Which of 10 crystals of space group C2/m that contain oxygen has a bulk modulus of 63.2 GPa, within 6.0 GPa? We calculated the bulk modulus with MACE-MPA-0 in MACE 0.3.16, one candidate at a time. The table below lists the volume per atom of each candidate from earlier calculations.

```
candidate  volume per atom (Å³)
HfTi2MoO8                11.620
Mg4ZnO5                   9.738
MgCd6O7                  13.056
MgTa2O6                  12.775
Sr2SnPbO6                14.594
HfTiZn2O6                12.695
Ta3NbO8                  12.059
ZrHf2SnO8                11.117
V2Cd2O7                  14.961
Mg6Si2SO                 18.720
```

The choice of candidates followed a trend from earlier results for crystals of space group C2/m that contain oxygen. In these, the bulk modulus mostly falls as the volume per atom rises.

The first calculation, for Sr2SnPbO6, gives 126.6 GPa.

The value is too high. The next candidate, Mg6Si2SO, has a larger volume per atom of 18.720 Å³ and gives 61.1 GPa.

Its value matches 63.2 GPa within the tolerance, so this crystal is the one we looked for.